We searched among 10 crystals of four elements for one with an elastic constant C12 of 33 GPa, within 5 GPa, calculating the elastic constant C12 with PET-OMAD-S+D3(BJ) in UPET for one candidate at a time. The following table gives, for each candidate, the volume per atom known from earlier calculations.

| candidate | structure | volume per atom (Å³) |
|---|---|---|
| NaVSeS | P-6m2 | 16.377 |
| Y2ScGaN4 | R3m | 11.950 |
| Rb2GeSnBr6 | P4/mmm | 33.590 |
| CsKPdF6 | F-43m | 17.221 |
| In5SbAs2P2 | I-4m2 | 27.354 |
| Zn4CdTe2Se3 | R3m | 24.741 |
| Sc2Al3GaN6 | P3m1 | 9.226 |
| YInB2N4 | R3m | 10.635 |
| YScAl2N4 | P-42m | 12.786 |
| YScAlN3 | P3m1 | 10.942 |

Earlier results for crystals of four elements link a larger volume per atom to a lower elastic constant C12 in most cases, and this tendency served as a guide in choosing among them.

For the first candidate, Sc2Al3GaN6, we obtain an elastic constant C12 of 125 GPa. As the value lies above the target, the search continued with In5SbAs2P2, which has a larger volume per atom of 27.354 Å³ and gives 31 GPa. This candidate is accordingly the crystal in question, which brought the search to an end.